The question was which of 12 crystals of the Cu3Au type would reach a Young's modulus of 166.8 GPa, to within 4.0 GPa. To answer it, the Young's modulus was calculated for one candidate after another with EAM, using LAMMPS.

Earlier calculations had given the mean nearest-neighbour distance for each candidate, as shown in the following table.

```
candidate  mean nearest-neighbour distance (Å)
Co3Pt                                     2.56
AlNi3                                     2.50
Fe3Pd                                     2.62
AlPd3                                     2.78
FeCu3                                     2.56
Al3Ni                                     2.69
AlPt3                                     2.77
Pd3Pt                                     2.75
FePt3                                     2.70
AlCo3                                     2.40
Ag3Pd                                     2.85
CoAg3                                     2.81
```

Earlier results showed a trend for crystals of the Cu3Au type: those with a larger mean nearest-neighbour distance mostly had a lower Young's modulus. This guided which candidate was tried. The search began with AlCo3. Its Young's modulus came out as 389.4 GPa. Since the result was above the target, I moved to a larger mean nearest-neighbour distance and took CoAg3 (2.81 Å). This gave 124.4 GPa. A straight line through the last two results put the target at a mean nearest-neighbour distance of about 2.74 Å. Of the remaining candidates, Pd3Pt came closest, with 2.75 Å, and it gave 166.7 GPa. The result was within the tolerance, so this crystal was the one looked for.